# Biaxial strain in the (0001) plane as a control on the mean nearest-neighbour distance of Sb2Te2Se (R-3m)

Which biaxial strain in the (0001) plane gives Sb2Te2Se (R-3m) a mean nearest-neighbour distance of 3.0186 Å, within 0.0010 Å? We answer this with vdW-DF-C09 calculations in SIESTA. We restrict the search to -1.6, -0.8, 0, +0.8 and +1.6 %, since these are the only settings at which a run is possible.

We start with +0.8 % and obtain 3.0261 Å. So far the result is too high. We know that stretching a crystal usually moves its atoms apart. This points us to -0.8 %, and the run there gives 3.0118 Å.

A linear estimate from the last two runs points to about -0.04 %. We run at 0 %, the closest setting we have, and get 3.0188 Å. This is within the tolerance, so the search stops here.